## Tuning the band gap of InP (wurtzite) by strain along [0001] under uniaxial stress

At what strain along [0001] under uniaxial stress would the band gap of InP (wurtzite) reach 1.217 eV, within 0.010 eV? Calculations with G0W0@PBE in VASP 6.6.1 were used to find out. All crystal structures had been relaxed beforehand using r2SCAN. Only a fixed set of settings was available for the simulations: -1, 0, +1 and +2 %.

Starting at 0 %, the calculation returned 1.139 eV. That was too low, and a single run could not show which way to go, so a second run followed at +2 %. It gave 0.960 eV.

Drawing a straight line through the two latest results suggested about -0.9 %. The nearest setting, -1 %, gave 1.218 eV. That settled it. The result lay within the tolerance, and three runs had been enough.